At what pressure does the lattice parameter c of NaN3 (C2/m) reach 4.898 Å, within 0.020 Å? Calculations with PBEsol in VASP answer this. No setting other than 0, 1.5, 3, 4.5 and 6 GPa is open for a run.

The first calculation is done at 0 GPa. It gives 5.354 Å. The last result was too high. The choice of the next setting follows from the fact that pressure usually shortens the lattice parameters. That setting is 1.5 GPa. It yields 5.108 Å. A linear estimate from the last two runs puts the target near 2.8 GPa. The run is made at 3 GPa, the closest available setting. The result is 5.010 Å. By a straight line through the last two results, the target lies at about 4.7 GPa. 4.5 GPa is the nearest setting that can be used. It gives 4.952 Å. The last two points, joined by a straight line, meet the target at about 5.9 GPa. The closest setting on offer is 6 GPa. There the value is 4.909 Å. The result meets the target within the tolerance. No further runs are needed.